Goal: among 13 crystals that contain copper, find one whose minimum direct gap is 1.129 eV, allowing 0.090 eV either way. We run r2SCAN in the unnamed code for one candidate at a time. The structures used here come from an earlier relaxation with PBEsol. For each candidate the mean atomic mass is already available:

```
candidate           mean atomic mass (u)
NaLiCu2Se2 (Immm)                     52
InCuC2O6 (R-3)                        30
MgCu2SnSe4 (I-42m)                    73
AlCuC2O6 (R-3)                        21
GaCuC2O6 (R-3)                        25
ScGaCu2Se4 (I-4)                      70
KY2CuS4 (Cmcm)                        51
KCuH2O2 (C2)                          23
RbCuH2O2 (C2)                         31
Cu4SnP10 (R3m)                        46
NaCuH2O2 (C2)                         20
In2CuAgS4 (I-4)                       66
TaCu3S4 (P-43m)                       62
```

To choose among the candidates, we lean on earlier results for crystals that contain copper. In those, a higher mean atomic mass mostly came with a smaller minimum direct gap.

Starting with NaCuH2O2, we get 2.718 eV.

The result is above the target, so we move to a higher mean atomic mass and try NaLiCu2Se2, at 52 u. It gives 1.082 eV.

So this crystal matches within the tolerance, and the search stops here.